**The pressure required for a target volume per atom of In2SbP (R3m)**

At which pressure does the volume per atom of In2SbP (R3m) reach 26.4 Å³, within 0.2 Å³? PBEsol calculations in GPAW answer this. Calculations are available only at the following settings: 0, 2, 4 and 8 GPa.

The run at 0 GPa comes first and gives 29.6 Å³. Because pressure lowers the volume per atom and the value so far is too high, 4 GPa is the setting to try next. It gives 27.7 Å³. Drawing a straight line through the last two results puts the target near 6.7 GPa. At 8 GPa, the nearest setting, the value is 26.4 Å³. The result meets the target of 26.4 Å³ within the tolerance, so no further run is needed. The search took three runs.